### Finding the biaxial strain in the (0001) plane that gives HfTi3NbN5 (R3m) the density we want

Suppose we want the density of HfTi3NbN5 (R3m) to be 7.825 g/cm³, give or take 0.005 g/cm³. What biaxial strain in the (0001) plane is needed? Calculations with SevenNet-0, using SevenNet, will tell us. Only the following settings are available for the runs: -1, -0.5, 0, +0.5 and +1 %.

The first run, at 0 %, gives 7.800 g/cm³. At the moment the value is too low. It helps to recall that stretching a crystal usually lowers its density. Following this, we choose -0.5 %, and the result is 7.826 g/cm³. The result is close enough to the target value of 7.825 g/cm³, so no further runs are needed.